To find a crystal with a Debye temperature of 312.9 K within 10.0 K among 12 elemental crystals, candidates are calculated one after another with PBE+rVV10L in VASP. Earlier calculations provide the volume per atom of all candidates, as summarized below.

| candidate | structure | volume per atom (Å³) |
|---|---|---|
| Ru | fcc | 13.7 |
| Te | P3_221 | 33.5 |
| As | Pm-3m | 20.1 |
| Rh | fcc | 13.9 |
| Ge | Pm-3m | 19.9 |
| Cu | fcc | 11.8 |
| Ag | fcc | 17.4 |
| Co | fcc | 10.8 |
| Ni | fcc | 10.7 |
| Fe | fcc | 10.4 |
| Au | fcc | 17.7 |
| Pt | fcc | 15.5 |

Among elemental crystals, a larger volume per atom mostly goes with a lower Debye temperature, according to earlier results. The search uses this trend to pick the next candidate.

The search opens with Te, at 180.6 K. The next candidate, As, has a smaller volume per atom of 20.1 Å³, chosen because the last result was too low. Its result is 307.3 K. The search therefore ends here, with this crystal as the one sought.